### Adjustment of the uniaxial stress of Ga2AsP (R3m) by variation of strain along [11-20] under uniaxial stress

For Ga2AsP (R3m), the strain along [11-20] under uniaxial stress was sought at which the uniaxial stress equals 0.88 GPa to within 0.20 GPa, using tblite 0.8.0 with GFN1-xTB. The runs are restricted to the settings -2, -1, +1 and +2 %.

The first run, at -1 %, gave -0.94 GPa. It is known that more stretching needs more tensile stress. Because the current value is too low, +1 % was chosen next, and it yielded 0.88 GPa. The required value of 0.88 GPa is reproduced within the tolerance. No further settings were tried.